# Crystals of space group I-42d screened for a prescribed minimum direct gap

The aim is to identify which of 10 crystals of space group I-42d has a minimum direct gap of 4.4 eV within 0.1 eV. Candidates are calculated one after another with LDA in ABINIT. Relaxed structures from PBEsol served as input for the calculations reported here. The candidates are listed below together with their mean atomic mass, which is known beforehand.

| candidate | mean atomic mass (u) |
|---|---|
| GaAlAs2 | 61.64 |
| GaAlN2 | 31.18 |
| CuPN2 | 30.63 |
| LiPN2 | 16.48 |
| MgSiP2 | 28.58 |
| MgSiN2 | 20.10 |
| GaAlSb2 | 85.06 |
| MgSiAs2 | 50.56 |
| GaAlP2 | 39.66 |
| InAlN2 | 42.45 |

Candidates are selected using a trend found in earlier results for crystals of space group I-42d: those with a higher mean atomic mass mostly have a smaller minimum direct gap.

The first candidate is GaAlP2, for which a minimum direct gap of 1.5 eV is obtained.

A lower mean atomic mass is sought in the next candidate because the last result lies below the target. This leads to LiPN2, with 16.48 u, which gives 4.5 eV.

The target is thereby met within the tolerance, and this crystal is taken as the one looked for.